# Dependence of the density of La2LuYO6 (P2_1/c) on biaxial strain in the (001) plane

The question is at which biaxial strain in the (001) plane the density of La2LuYO6 (P2_1/c) comes to 6.82 g/cm³ to within 0.01 g/cm³. It is answered by calculations with MACE-MPA-0 in MACE 0.3.16. No setting other than 0, +1, +2 and +3 % can be used in the runs.

Starting at 0 %, the calculation yields 7.03 g/cm³.

At this stage the result is too high, and stretching a crystal usually lowers its density. Setting +2 % is therefore run next. It gives 6.89 g/cm³.

Drawing a straight line through the two latest results puts the target near +3.0 %, so the next run is at +3 %. It gives 6.82 g/cm³.

This meets the target of 6.82 g/cm³ within the tolerance, and the search stops here.